Among 16 crystals of three elements, the one with a bulk modulus of 60.78 GPa, within 7.00 GPa, is sought. Candidates are calculated one after another with PET-OMAD-S, using UPET 0.3.1. The mean nearest-neighbour distance of each candidate, known from earlier calculations, is listed in the following table.

```
candidate	mean nearest-neighbour distance (Å)
K4HCl3 (Pm-3m)	3.081
Sr3SnTe4 (Pm-3m)	3.265
Sc3Ge2Cl (P-3m1)	2.678
AlB2N3 (Cmc2_1)	1.626
Si2As2O (Cmc2_1)	1.944
Sc6AlN7 (R-3m)	2.198
K2LiSb (Cmcm)	3.099
Hf2SiC (Pmc2_1)	2.314
InCu2Au (P-3m1)	2.671
Ga2BAs3 (P3m1)	2.258
GeSn5N8 (F-43m)	2.053
La2AlSi (Amm2)	2.860
NaLiGe2 (C2)	2.679
Ti2CdSi (Imma)	2.681
TiAlPd2 (Heusler)	2.675
Al6CuAg (P4/mmm)	2.748
```

Earlier results for crystals of three elements show that a larger mean nearest-neighbour distance mostly goes with a lower bulk modulus. This tendency guided the choice of candidates. The first candidate is Al6CuAg, with a calculated bulk modulus of 88.42 GPa. Since the result is too high, La2AlSi is chosen next for its larger mean nearest-neighbour distance of 2.860 Å. Its calculated value is 58.83 GPa. As the result lies within the tolerance, the search ended with this crystal.